Setting the density of EuTiO3 (cubic perovskite) through the choice of pressure

We look for the pressure that brings the density of EuTiO3 (cubic perovskite) to 6.995 g/cm³, to within 0.020 g/cm³, with PET-OMat-S calculations run in UPET. You can run the calculation at 0, 3, 6, 9 and 12 GPa, but at no other setting.

Starting point: 9 GPa, giving 7.091 g/cm³.

So far the result is too high, and pressure raises the density. The search therefore moves to 3 GPa and obtains 6.877 g/cm³.

From a straight line through the last two points, the target lies at about 6.3 GPa. At 6 GPa, the nearest available setting, the run gives 6.987 g/cm³.

That meets the target 6.995 g/cm³ within the tolerance. Search complete after three runs.

Below are the runs described above, in order of execution.

| pressure (GPa) | density (g/cm³) |
|---|---|
| 9 | 7.091 |
| 3 | 6.877 |
| 6 | 6.987 |